Calculations with rev-vdW-DF2 in CP2K are used to find at which strain along [001] under uniaxial stress the transverse strain of TiGa5Co (P4/mmm) comes to 0.30 %, within 0.07 %. The choice of setting is limited to -2, -1, +1 and +2 %.

The first run, at -2 %, gives 0.67 %. So far the value is too high. We know that a crystal that is stretched in one direction usually shrinks across it. The search therefore moves to -1 % and obtains 0.32 %. This lies within the tolerance. The search stops here, after two runs.